Which biaxial strain in the (001) plane gives CdCu2SnSe4 (I-42m) a density of 5.30 g/cm³, within 0.01 g/cm³? Each run is a PBE calculation in CP2K 2026.2. The available settings are 0, +1, +2 and +3 %, and no runs can be made at other values.

Initial setting 0 % gives 5.41 g/cm³. Current value: too high. It is known that stretching a crystal usually lowers its density. This points to +2 % as the next setting, and it gives 5.34 g/cm³. Drawing a straight line through the last two results gives about +3.1 %. +3 % is the nearest setting and yields 5.31 g/cm³. This meets the target within the tolerance, and no further runs are needed.